# Target density of SiGeSn2 (P3m1): scan over biaxial strain in the (0001) plane

The task was to find the biaxial strain in the (0001) plane at which the density of SiGeSn2 (P3m1) reached 4.91 g/cm³, within 0.01 g/cm³. This was answered with calculations using PBE in GPAW 26.7.0. Runs were limited to -0.75, 0, +0.75 and +1.5 %, and the answer was sought among these settings only.

At 0 %, the first calculation gave 4.87 g/cm³.

Because stretching a crystal usually lowers its density, a value that was too low pointed towards -0.75 %. The run at -0.75 % gave 4.93 g/cm³. The results for -0.75 % and 0 % lay on opposite sides of 4.91 g/cm³, and these two settings are next to each other in the list, so no further setting was left to try. Neither result was within the tolerance. The closest was -0.75 %, giving 4.93 g/cm³, and a straight-line estimate between them came to about -0.50 %.